Our target is a mean nearest-neighbour distance of 2.5689 Å for TiTaGe2 (Amm2), within 0.0020 Å, and the setting to vary is the thickness of a film with (010) faces. Each run is an LDA calculation in GPAW. Only certain settings are open to the calculations here, namely 4.5, 6, 7.5 and 8.9 Å.

At 6 Å, the starting point, the result is 2.5793 Å. So far the value is too high, and with a single run there is no telling which direction helps. At 8.9 Å, the second run gives 2.6077 Å.

That moved away from the target, so we turn round and try 4.5 Å on the other side, which gives 2.5679 Å. The result is within the tolerance, so the search finishes after three runs.

The table that follows brings together every run mentioned so far, in the order in which it was made.

```
thickness (Å)  mean nearest-neighbour distance (Å)
6                                           2.5793
8.9                                         2.6077
4.5                                         2.5679
```